To identify which of 9 crystals of the CsCl type has a density of states near the Fermi level of 0.548 states/eV per atom within 0.050 states/eV per atom, we compute the density of states near the Fermi level of individual candidates sequentially with PBEsol+SOC in VASP. All calculations were performed on structures previously relaxed at the r2SCAN level.

The mean atomic mass of each candidate, already known, is listed below.

| candidate | mean atomic mass (u) |
|---|---|
| TaPt | 188 |
| NiPt | 127 |
| TiPt | 121 |
| NiSn | 89 |
| AlNi | 43 |
| NbMo | 94 |
| InAg | 111 |
| VPt | 123 |
| NbPt | 144 |

Within crystals of the CsCl type, a higher mean atomic mass has mostly been found together with a higher density of states near the Fermi level in previous results, and this observation informs which candidate is examined next. The search starts with VPt, which gives 1.697 states/eV per atom. With the result too high, AlNi is selected for its lower mean atomic mass (43 u). Its calculated value is 0.412 states/eV per atom. The result being too low, the search proceeds to NiSn, whose mean atomic mass of 89 u is higher. It returns 0.570 states/eV per atom. With this result, the desired crystal has been found after three runs in total.